# Search over strain along [1-100] under uniaxial stress for a target band gap of MoTe2 (P6_3/mmc)

For MoTe2 (P6_3/mmc), the strain along [1-100] under uniaxial stress is sought at which the band gap equals 0.639 eV to within 0.004 eV. The runs were made in FLEUR MaX-R8.1 with PBE. Before the values were calculated, the structures were relaxed with rVV10. The runs are limited to 0, +1.2, +2.4 and +3.6 %, and no other settings can be calculated.

A first run was made at 0 %, giving 0.727 eV. As the value from the first run, made at the edge of the available settings, was too high, only settings on one side are left to be considered. The run with +1.2 % gives 0.696 eV. Drawing a straight line through the last two results gives about +3.4 % for the target. At +3.6 %, the nearest setting available, 0.641 eV was found. The value is accepted, since it falls within the tolerance of the target. The search ends after three runs.